The task is to find the share of Si replaced by Au at which SiGe (zinc blende) has a lattice parameter a of 5.60 Å, within 0.01 Å. For this, calculations are made with r2SCAN in VASP. Calculations can be run only at the following settings: 0, 6.25, 12.5 and 25 %.

At 6.25 %, the first run gives 5.56 Å. This value is too low. From a single run it cannot be told in which direction to go, so a second run is made at 0 %. It gives 5.54 Å. Going the other way, the next run is made at 12.5 %. This is done because the last step led away from the target. It gives 5.57 Å. By a linear estimate through the last two points, about 25.0 % would be needed. The run is therefore made at 25 %, the nearest available setting, and gives 5.60 Å. This is within the tolerance, so the search is complete.